### Matching a target minimum direct gap among crystals that contain tungsten

To identify which of 10 crystals that contain tungsten has a minimum direct gap of 1.12 eV within 0.02 eV, we calculate the candidates one at a time with rev-vdW-DF2 in VASP 6.6.1.

The table below lists the volume per atom of each candidate from earlier calculations.

```
candidate	volume per atom (Å³)
W3MoSe4S4 (Pmm2)	19.2
TiWO5 (Pmc2_1)	15.1
WS3 (P4/ncc)	24.2
WSiP2O8 (Pm)	12.5
WMo3Se8 (Imm2)	20.5
W3MoSe3S5 (Pm)	19.0
WAsBr (P6_3mc)	20.8
HgWSO6 (P-42_1m)	13.9
W3MoTe4Se4 (P3m1)	22.9
W2Se3S (Pmn2_1)	20.0
```

The choice follows a trend from earlier results for crystals that contain tungsten: those with a larger volume per atom mostly show a smaller minimum direct gap. The search begins with W3MoSe3S5, which yields 1.31 eV. To bring the value down, we select WAsBr, whose volume per atom of 20.8 Å³ is larger, and obtain 0.97 eV. The straight line through the last two results meets the target at a volume per atom of about 20.0 Å³, so W2Se3S, with 20.0 Å³, comes next. It gives 1.13 eV. This crystal is the one sought, and the search ends.